On the strain along [100] under uniaxial stress at which Pt4Te2Se3S3 (Pm) attains a set density

The strain along [100] under uniaxial stress is to be found at which Pt4Te2Se3S3 (Pm) has a density of 9.158 g/cm³, within 0.010 g/cm³. Calculations are done with vdW-DF-C09 in SIESTA. Runs can be performed at the following settings only: 0, +1.5, +3 and +4.5 %.

The first run is made at 0 %. Result: 9.251 g/cm³.

The value so far is too high. Since stretching a crystal usually lowers its density, +1.5 % was run next. It gave 9.162 g/cm³. The target of 9.158 g/cm³ is met within the tolerance. The search is complete after two runs.